This search goes through 10 crystals that contain hafnium one at a time, calculating the band gap with PBE in GPAW 26.7.0, until one reaches 0.492 eV within 0.080 eV. For each candidate, the formation energy from earlier calculations is as follows:

```
candidate	formation energy (eV/atom)
HfTi2VO8 (Cm)	-2.92
HfVAlC (P-6m2)	-0.54
Zr3Hf3N8 (Imm2)	-1.55
HfCoNiSi2 (I-4m2)	-0.73
HfSiO4 (C222_1)	-2.92
Hf2NiRu (Immm)	-0.55
ZrHfTi2S8 (P1)	-1.27
HfCoSi2 (Pmma)	-0.41
YHf2Ta (Pmm2)	0.22
CeHf3O8 (Pm-3m)	-3.35
```

The choice is guided by earlier results for crystals that contain hafnium: in these, a higher formation energy usually comes with a smaller band gap. For HfSiO4, the first candidate, the band gap is 4.693 eV. Above the target, hence a higher formation energy: YHf2Ta, with 0.22 eV/atom, gives 0.000 eV. A straight line through the last two results puts the target at a formation energy of about −0.11 eV/atom. Of those left, HfCoSi2 comes nearest (−0.41 eV/atom), and it gives 0.000 eV. The value is too low, so the next candidate, HfCoNiSi2, has a lower formation energy (−0.73 eV/atom). It yields 0.000 eV. That is too low, so next is a crystal with a lower formation energy: ZrHfTi2S8, at −1.27 eV/atom. It gives 0.566 eV. This is the crystal sought, so the search ends here.